We sought, among 10 crystals of three elements, one with a minimum direct gap of 3.01 eV, within 0.10 eV. The minimum direct gap was calculated for one candidate at a time, using rMGGAC in VASP. All calculations were performed on structures relaxed beforehand with HSE06.

For every candidate, the mean atomic mass is available beforehand, as listed below.

```
candidate                  mean atomic mass (u)
B2AsP (P-4m2)                                32
AgGaS2 (I-42d)                               60
CaSiO3 (cubic perovskite)                    23
RbLiS (P4/nmm)                               41
B2SbAs (P-4m2)                               55
MgCdS2 (P-4m2)                               50
RbKS (P4/nmm)                                52
CdGeP2 (I-42d)                               62
AlBiO3 (R-3c)                                57
LaAlO3 (R-3c)                                43
```

In earlier results for crystals of three elements, those with a higher mean atomic mass were mostly found to have a smaller minimum direct gap, and the candidates were selected accordingly.

1. With B2SbAs as the first candidate, the minimum direct gap is 0.91 eV.
2. Being too low, the value calls for a lower mean atomic mass. For B2AsP, with 32 u, the result is 1.26 eV.
3. Next, CaSiO3 was chosen for its lower mean atomic mass of 23 u, since the previous value was too low. It yields 6.46 eV.

With the results in hand and the search rule applied, the wanted crystal is expected to have a mean atomic mass between 23 u and 32 u. Among the candidates not yet tried, none lies in that range, and the search therefore ends here. The closest value was found for B2AsP, namely 1.26 eV.